The task is to find, among 15 crystals that contain germanium, a crystal whose band gap is 1.60 eV within 0.10 eV. We use r2SCAN+rVV10 in VASP and calculate one candidate after the other. The atomic positions and cell shapes were relaxed with PBEsol first.

Each candidate comes with a known mean atomic mass, shown in this table.

```
candidate       structure  mean atomic mass (u)
Cd2SiGeN4            P2_1                  47.7
Ru4Si3Ge               Pm                  70.1
Si3Ge7               Imm2                  59.3
MgGeSe3               R3c                  66.8
CoGe            NiAs type                  65.8
GeSn3O8              C2/m                  46.4
MgZnGe2O6              R3                  33.1
Co2Ag2Si3Ge            Pm                  61.3
Ge2SnPb3C2           Pmm2                 113.7
Mg2SiGeN4            P2_1                  25.7
GeSnO4            P-42_1m                  42.6
CoGe                P2_13                  65.8
PtIrGe       half-Heusler                 153.3
Ge3Sn3N8               R3                  49.0
CoPtGe       half-Heusler                 108.9
```

Earlier results tell us something useful here: among crystals that contain germanium, the band gap is mostly smaller when the mean atomic mass is higher. The choice of candidates follows this trend.

Our first run is for Ge3Sn3N8, which gives 1.10 eV. Since we are below the target, we move to a lower mean atomic mass and try MgZnGe2O6, with a mean atomic mass of 33.1 u. This gives 3.59 eV. A straight line through the last two results puts the target at a mean atomic mass of about 45.8 u. Of the remaining candidates, GeSn3O8 (46.4 u) comes nearest, and it gives 1.62 eV. We are within the tolerance now, so the search stops here with this crystal after three runs.